Which of 13 crystals that contain fluorine has a band gap of 8.69 eV, within 0.20 eV? The band gap is calculated for one candidate at a time with HSE06@PBE in GPAW 26.7.0. The geometries come from an earlier relaxation with PBEsol.

Below, each candidate is listed with its mean atomic mass, which is known beforehand.

| candidate | structure | mean atomic mass (u) |
|---|---|---|
| LiCd5O3F5 | R3m | 51 |
| AlGa3F12 | Im-3m | 29 |
| Cd3Br2Cl2F2 | Fmmm | 67 |
| GeSn3F8 | C2 | 48 |
| Al2GaF9 | P4/mmm | 25 |
| Rb2NaBiF6 | P4/mmm | 52 |
| NaLiSb2F12 | R-3m | 31 |
| Sr3PbF8 | Pm-3m | 52 |
| K2NaInF6 | Fm-3m | 33 |
| Cs2SnPbF6 | P4/mmm | 71 |
| Rb2LiRhF6 | P-3m1 | 39 |
| Al3GaF12 | Im-3m | 24 |
| LaH2F | P4/mmm | 40 |

In earlier results for crystals that contain fluorine, mean atomic mass and band gap have mostly moved in opposite directions, a higher mean atomic mass going with a smaller band gap. This helps decide which candidate to try.

Starting with Cs2SnPbF6, the band gap comes out at 2.76 eV. The value falls short of the target. Next is NaLiSb2F12, which has a lower mean atomic mass (31 u), and it gives 7.39 eV. Too low, so Al3GaF12 is tried next, with a lower mean atomic mass of 24 u. Its result is 8.59 eV. This is the crystal the search was looking for, found after three runs.